Our goal is a transverse speed of sound of 4.436 km/s, within 0.070 km/s, and the candidates are 11 crystals of 5 elements. Each is calculated separately with PET-OMat-S using UPET. The following table gives the known mean atomic mass of each candidate.

| candidate | structure | mean atomic mass (u) |
|---|---|---|
| CuAgHgGeS4 | Ama2 | 71.6 |
| Sc3Al3In5BN12 | P31m | 40.4 |
| Al5GaAsPN4 | P3 | 30.5 |
| CdCuAgSnSe4 | I-4 | 89.8 |
| K2NaAlAsP | Ima2 | 39.0 |
| CdAg2SnTe2Se2 | Aem2 | 107.5 |
| Hf2PdPtSiGe | Pmm2 | 126.5 |
| Al3Ga2In3As2P6 | P1 | 56.3 |
| KHgCO3F | P-6m2 | 45.5 |
| Al2GaCd3As3Se3 | Cm | 76.9 |
| Mn2CoCuGeSn | P-6m2 | 70.6 |

In earlier results for crystals of 5 elements, a higher mean atomic mass has mostly been accompanied by a lower transverse speed of sound. We use this trend to decide which of the candidates to examine. The first candidate is CdCuAgSnSe4, and its transverse speed of sound comes out as 1.699 km/s. That result is too low, so a crystal with a lower mean atomic mass comes next: Al5GaAsPN4, whose mean atomic mass is 30.5 u. It gives 4.477 km/s. Because this result meets the target of 4.436 km/s within the tolerance, this crystal is the one the search was after.